Among 11 crystals of two elements, we look for one whose quasiparticle mass enhancement equals 1.333 within 0.010. w2dynamics 1.1.5 on the bands of Quantum ESPRESSO 7.5 calculates the quasiparticle mass enhancement at the PBEsol+DMFT level for one candidate at a time. A prior r2SCAN relaxation fixes the structures used here. The DMFT results are for the paramagnetic state at 600 K.

The following table gives the maximum instantaneous d-shell moment of the candidates, taken from earlier calculations.

| candidate | max. instantaneous moment of a d shell (μB) |
|---|---|
| Nb3W5 (Im-3m) | 1.70 |
| TaRu (Cmmm) | 1.50 |
| Hf2Ni (I4/mcm) | 1.04 |
| IrRu (R-3m) | 1.59 |
| V2Al (I4/mmm) | 1.91 |
| CrP (NiAs type) | 1.90 |
| V7Rh (Im-3m) | 1.90 |
| CoSn (NiAs type) | 1.39 |
| NbAs (I4_1md) | 1.73 |
| Al3Ru2 (I4/mmm) | 1.36 |
| RhW (P4/mmm) | 1.27 |

Among crystals of two elements, those with a larger maximum instantaneous d-shell moment mostly have a larger quasiparticle mass enhancement, according to earlier results. We use this to choose the next candidate.

1. The search begins with NbAs. Its quasiparticle mass enhancement comes out at 1.092.
2. The result falls short of the target. We move to a larger maximum instantaneous d-shell moment and take V2Al (1.91 μB), which yields 1.348.
3. Above target. Next comes CrP, with a smaller maximum instantaneous d-shell moment (1.90 μB), and the result is 1.332.

This crystal meets the target of 1.333, so the search ends after three runs.